GaInO3 (R-3): the biaxial strain in the (0001) plane that gives a wanted band gap

Question: which biaxial strain in the (0001) plane gives GaInO3 (R-3) a band gap of 1.831 eV, to within 0.020 eV? Runs with GPAW at the PBE+D3(BJ) level settle it. The geometries come from an earlier PBEsol relaxation. The possible settings are -1.6, -0.8, 0, +0.8 and +1.6 %, and no others.

The run at +0.8 % comes first and gives 1.572 eV. Since the value is too low and one run leaves the direction open, we test 0 % and get 1.676 eV. Continuing in the same direction to -0.8 % gives 1.759 eV, since the last step was not enough. A straight line through the last two runs reaches the target near -1.49 %. The nearest available setting, -1.6 %, gives 1.825 eV. The target, 1.831 eV, is met within tolerance, and the search ends.